### GaAlN2 (P4/mmm): the biaxial strain in the (001) plane required for a given volume per atom

What biaxial strain in the (001) plane brings the volume per atom of GaAlN2 (P4/mmm) to 8.890 Å³, within 0.020 Å³? This was settled by calculations with SCAN, using GPAW. No runs can be made at settings other than -1.6, -0.8, 0, +0.8 and +1.6 %.

The first run, at +1.6 %, gave 9.070 Å³.
Because the result so far was too high and stretching a crystal usually gives it more volume, 0 % was chosen next. It gave 8.899 Å³.
With this result the target of 8.890 Å³ is reached within the tolerance, and the search was ended after two runs.